Goal: find the biaxial strain in the (001) plane that brings the density of Pt2SiGe (Pmc2_1) to 12.90 g/cm³, give or take 0.03 g/cm³. Method: MACE-MPA-0, code: MACE. The setup allows runs at -3, -1.5, 0, +1.5 and +3 % and at nothing in between.

The first run, at 0 %, gives 12.76 g/cm³. The value so far is too low. Since stretching a crystal usually lowers its density, the next setting to try is -3 %, which gives 13.03 g/cm³. The linear estimate from the two latest results is about -1.6 %. At -1.5 %, the nearest available setting, the result is 12.92 g/cm³. This is close enough to the target of 12.90 g/cm³, and the search stops after three runs.